Tuning the lattice parameter a of La2NiSiO6 (P4/mmm) by pressure

Sought: the pressure at which La2NiSiO6 (P4/mmm) has a lattice parameter a of 3.719 Å, within 0.002 Å. Calculated with PBEsol in VASP 6.6.1. The available settings are limited to 0, 3, 6 and 9 GPa.

The search starts at 0 GPa, with a result of 3.736 Å.
The current value is too high. It is known that pressure usually shortens the lattice parameters. The next setting is therefore 3 GPa, giving 3.720 Å.
That is close enough to the target, so the search stops here.